# Selection of crystals that contain lutetium by density

The target is a density of 7.0 g/cm³, with a tolerance of 0.2 g/cm³. The candidates are 12 crystals that contain lutetium. The density comes from MACE-MPA-0 calculations in MACE, one crystal at a time. The mean atomic mass is available for all candidates before the search. The list follows.

| candidate | mean atomic mass (u) |
|---|---|
| Lu2CoPtSb2 (R3m) | 141.2 |
| LuYAl2O6 (P4/mmm) | 41.4 |
| NaLuO2 (I4_1/amd) | 57.5 |
| LaLuSc2O6 (R32) | 50.0 |
| LuGaAg2O4 (C2/m) | 65.6 |
| LaLu3Al4O12 (Im-3m) | 48.2 |
| Lu3NbO7 (Cmcm) | 66.3 |
| LuNbO4 (P2_1) | 55.3 |
| SmLuIn2 (Heusler) | 138.7 |
| LuSc2N3 (Immm) | 51.2 |
| LuYSc2O6 (Pm) | 45.0 |
| LuN (P4/nmm) | 94.5 |

Earlier data on crystals that contain lutetium link the mean atomic mass to the density. A higher mean atomic mass there mostly means a higher density. This directs the search.

The first candidate is Lu3NbO7. Its density comes out at 8.7 g/cm³. The result is above the target. The next candidate should have a lower mean atomic mass. LuYAl2O6, at 41.4 u, gives 6.9 g/cm³. That is close enough to 7.0 g/cm³. This crystal is the one looked for.